Using LDA in VASP, I searched for the biaxial strain in the (001) plane that brings the volume per atom of Ge2SiN4 (P2_1/m) to 11.59 Å³, within 0.03 Å³. The settings are limited to 0, +1, +2 and +3 %, so any run has to use one of them.

The search began at 0 %, with a result of 11.50 Å³. The current value is too low. Stretching a crystal usually gives it more volume, so I chose +2 % as the next setting. It gave 11.78 Å³. Drawing a straight line through the last two results, I expected the target near +0.6 %. The closest setting I could use was +1 %, which gave 11.64 Å³. This search ended without a match. 0 % and +1 % are next to each other among the available settings, and their results enclose 11.59 Å³, yet both fall outside the tolerance. I record +1 % as the closest, with 11.64 Å³. Interpolating linearly between them puts the target at about +0.6 %.